At which strain along [100] under uniaxial stress does the uniaxial stress of TiNbN2 (P4/mmm) come to 4.4 GPa, within 0.5 GPa? The question is addressed by calculations with MACE-MPA-0, carried out in MACE. Runs can be carried out at -2, -1, +1 and +2 %, and at no other settings.

For the first run, at −2 %, the value obtained is −4.7 GPa. Given that more stretching needs more tensile stress, and that the present value is too low, the setting +1 % follows. Its result is 2.2 GPa.

A linear estimate based on the last two results gives about +2.0 %. At +2 %, the nearest available setting, the value is 4.4 GPa. That value is acceptable, and the search is complete.